For CdSn4S5 (I4/mmm) I wanted the biaxial strain in the (001) plane at which the volume per atom reaches 24.01 Å³, within 0.05 Å³. I searched for it with vdW-DF-C09 calculations in SIESTA 5.4.2. The available settings are -0.75, 0, +0.75 and +1.5 %. No runs are possible between or beyond these values.

At 0 %, the first run gave 23.68 Å³.

The value so far is too low. Since stretching a crystal usually gives it more volume, I moved to +0.75 %, which gave 24.01 Å³. Since this lies within the tolerance, no further runs were needed. The search took two runs in total.